## Finding the biaxial strain in the (100) plane that gives Ga3AlAs4 (Pmm2) a chosen density

Task: find the biaxial strain in the (100) plane at which Ga3AlAs4 (Pmm2) has a density of 4.758 g/cm³, give or take 0.010 g/cm³. Each run uses GFN1-xTB in tblite 0.8.0. We can only run the calculations at -2, -1, 0, +1 and +2 %.

At +2 %, the starting point, the value is 4.621 g/cm³.
The current value is too low. It is known that stretching a crystal usually lowers its density. This points towards +1 %, which gives 4.686 g/cm³.
From the last two runs, a linear estimate gives roughly −0.1 %. The closest setting we can use is 0 %. There the value is 4.751 g/cm³.
That lies within the tolerance. The search is complete after three runs.